# Finding the biaxial strain in the (100) plane at which YSc2AlN4 (Cm) has a desired mean nearest-neighbour distance

The aim was to find the biaxial strain in the (100) plane at which YSc2AlN4 (Cm) attained a mean nearest-neighbour distance of 2.149 Å within 0.001 Å. Calculations were performed with PBEsol in VASP. Only the settings -1.5, -0.75, 0, +0.75 and +1.5 % were available for the calculations.

We started at 0 % and obtained 2.144 Å. The next step followed from the fact that stretching a crystal usually moves its atoms apart. Given that the value so far was too low, +0.75 % was evaluated and produced 2.146 Å. A straight line through the last two runs reached the target at about +1.88 %. The nearest available setting, +1.5 %, gave 2.149 Å. The target of 2.149 Å was thus met within the tolerance, and no further runs were made.